# Finding the strain along [010] under uniaxial stress that gives ZrAlCu (Imma) the density we want

This example shows how to search for the strain along [010] under uniaxial stress that brings the density of ZrAlCu (Imma) to 6.338 g/cm³, within 0.010 g/cm³. Each run is an r2SCAN calculation in VASP. You cannot pick any setting you like, though. A run can be carried out at -3, -1.5, 0, +1.5 and +3 % only.

Starting at +1.5 %, we obtain 6.165 g/cm³. At the moment the value is too low. It helps to recall that stretching a crystal usually lowers its density. Following this, we choose -1.5 %, and the result is 6.276 g/cm³. A straight line through the last two runs reaches the target at about -3.2 %. The nearest setting available is -3 %, which gives 6.332 g/cm³. This is near enough to 6.338 g/cm³, so we stop after three runs.